For SbO2 (C2/c), we search for the strain along [100] under uniaxial stress that brings the mean nearest-neighbour distance to 2.0128 Å, allowing a deviation of 0.0009 Å. All runs use PBEsol in the unnamed code. Only the following settings are available for runs: -3, -1.5, 0, +1.5 and +3 %.

At 0 %, the starting point, the result is 2.0065 Å.

At this stage the value is too low. Physics helps with the next step: stretching a crystal usually moves its atoms apart. We therefore choose +1.5 %, which gives 2.0105 Å.

The linear estimate from the last two runs is about +2.4 %. The nearest setting we can use is +3 %, and it yields 2.0130 Å.

We have reached the target of 2.0128 Å within the tolerance, which ends the search.